### Which of the crystals that contain tungsten has the wanted formation energy

We look among 9 crystals that contain tungsten for one whose formation energy is 0.10 eV/atom, to within 0.02 eV/atom. Each candidate is calculated separately with optB86b-vdW in VASP.

Known mean nearest-neighbour distances of the candidates, from earlier calculations:

\begin{tabular}{lr}
\hline
candidate & mean nearest-neighbour distance (Å) \\
\hline
Al5RhW2 (P4/mmm) & 2.700 \\
W5Mo3 (P4/mmm) & 2.732 \\
WMoP2I2 (Pmc2\_1) & 2.538 \\
Ti3W5 (Im-3m) & 2.734 \\
WSe2 (P6\_3/mmc) & 2.546 \\
RbWAs2F (P4/mmm) & 2.528 \\
AlW (Cmme) & 2.680 \\
WMoSe2S2 (P-6m2) & 2.478 \\
TaWC2 (P4/mmm) & 2.204 \\
\hline
\end{tabular}

In earlier results for crystals that contain tungsten, mean nearest-neighbour distance and formation energy mostly rise together: a larger mean nearest-neighbour distance, a higher formation energy. That tells us where to look.

1. Starting with WMoP2I2, we get a formation energy of -0.08 eV/atom.
2. The value falls short. A larger mean nearest-neighbour distance should help, so AlW, at 2.680 Å. It gives 0.10 eV/atom.

So this is the crystal we were looking for.